# Target density for Sn2OF2 (P4_2/nmc): a search over strain along [100] under uniaxial stress

Question: what strain along [100] under uniaxial stress gives Sn2OF2 (P4_2/nmc) a density of 5.626 g/cm³, within 0.006 g/cm³? The runs below use PET-MAD-S 1.6 as implemented in UPET. Runs are available at 0, +1, +2 and +3 % and at no other settings.

The first run, at +3 %, gives 5.511 g/cm³. The value so far is too low. Since stretching a crystal usually lowers its density, I moved to +2 %, which gives 5.556 g/cm³. From a straight line through the last two points, the target lies at roughly +0.4 %. I use 0 % and get 5.622 g/cm³. It matches the target of 5.626 g/cm³ within the tolerance. Search complete.